Question: which of 10 crystals that contain aluminium has a product of resistivity and mean free path of 9.38 ×10⁻¹⁶ Ω m², within 0.30 ×10⁻¹⁶ Ω m²? Product of resistivity and mean free path was calculated one candidate at a time with PBE in Quantum ESPRESSO.

The table lists the Fermi velocity for each candidate, from previous calculations.

```
candidate           mean Fermi velocity (×10⁵ m/s)
Al3Ag (Cu3Au type)                          12.932
Al2NiRu (Heusler)                            4.388
Al2PN (R-3m)                                 8.149
Al3Ag (Cmmm)                                11.630
AlNiAgRu (F-43m)                             2.548
TiAl (I4_1/amd)                              3.049
ZrAl2 (P6/mmm)                               6.214
V2AlCu (P3m1)                                2.298
TiAl3 (I4/mmm)                               4.574
AlSb (I4_1/amd)                             10.336
```

Earlier results for crystals that contain aluminium show that those with a higher Fermi velocity mostly have a smaller product of resistivity and mean free path. That guides the choice here.

1. TiAl3 first: 14.40 ×10⁻¹⁶ Ω m².
2. That is above target. Next is Al2PN, with a higher Fermi velocity of 8.149 ×10⁵ m/s. Result: 13.45 ×10⁻¹⁶ Ω m².
3. Too high. Moving to a higher Fermi velocity, I ran Al3Ag (Cmmm) (Fermi velocity 11.630 ×10⁵ m/s) and got 7.06 ×10⁻¹⁶ Ω m².
4. From a straight-line estimate the target should lie at a Fermi velocity of about 10.366 ×10⁵ m/s. Next is AlSb (10.336 ×10⁵ m/s), giving 8.21 ×10⁻¹⁶ Ω m².

Nothing found. Going by the data collected and the rule the search follows, the window for Fermi velocity is 8.149 ×10⁵ m/s to 10.336 ×10⁵ m/s, and no remaining candidate sits inside it. The nearest value came from AlSb: 8.21 ×10⁻¹⁶ Ω m².